Among 12 point defects in crystals that contain aluminium, the one with a defect formation energy of 1.078 eV is to be found, to within 0.200 eV. The candidates are calculated one at a time in VASP with PBE. For each candidate, the maximum shift of a host atom has been calculated before. The values are as follows.

```
candidate,crystal structure,defect,max. shift of a host atom (Å)
AlCo2O4,Imma,"O vacancy (next to 2 Al and 2 Co), cell of 27 atoms",0.165
Lu2Al3Fe,R-3m,"Al vacancy, cell of 23 atoms",0.131
Sr5Al9,R-3m,"Al vacancy (3-fold site), cell of 27 atoms",0.156
Hf5Al2C3,R-3m,"C-on-Al antisite, cell of 30 atoms",0.129
Al2Cu,I4/mcm,"Cu-on-Al antisite, cell of 24 atoms",0.117
Al2Cd,I4/mmm,"Cd vacancy, cell of 26 atoms",0.286
Al5Ga2As5P2,R3m,"P-on-As antisite (site 4 of 5), cell of 42 atoms",0.068
AlN,wurtzite,"Al-on-N antisite, cell of 36 atoms",0.745
Al3SbAs2,P3m1,"As-on-Sb antisite (site 2 of 2), cell of 36 atoms",0.149
Al2GaP3,Cm,"Al vacancy (site 4 of 4), cell of 23 atoms",0.863
ScAlGaN3,Imm2,"N vacancy (site 2 of 3), cell of 29 atoms",0.157
AlIn3AsP3,R3m,"Al vacancy, cell of 31 atoms",0.338
```

From earlier results it is known that, for point defects in crystals that contain aluminium, the defect formation energy is mostly higher when the maximum shift of a host atom is larger. This rule, which is limited to point defects in crystals that contain aluminium, is followed here.

The first candidate is the Al vacancy in Lu2Al3Fe, for which a defect formation energy of 2.219 eV is obtained. The result lies above the target. For this reason the P-on-As antisite in Al5Ga2As5P2 is taken next, as its maximum shift of a host atom is smaller (0.068 Å). A value of -0.244 eV is obtained. A straight line through the last two results puts the target at a maximum shift of a host atom of about 0.102 Å. Of the remaining candidates, the Cu-on-Al antisite in Al2Cu comes nearest, with 0.117 Å, and gives 0.939 eV. Since the result is close enough to the target, 1.078 eV, this crystal is taken as the answer.